Runs at different values of the pressure were performed with LDA in SIESTA 5.4.2 in order to bring the lattice parameter a of HfW3Mo2N6 (C2/m) to 14.691 Å, within 0.004 Å. Only the settings 0, 2, 4 and 6 GPa could be sampled in the runs.

Starting at 4 GPa, the calculation yields 14.659 Å. It is known that pressure usually shortens the lattice parameters. With the value so far too low, 2 GPa was therefore calculated next, giving 14.688 Å. This is within the tolerance of the target, 14.691 Å, and the search was ended after two runs.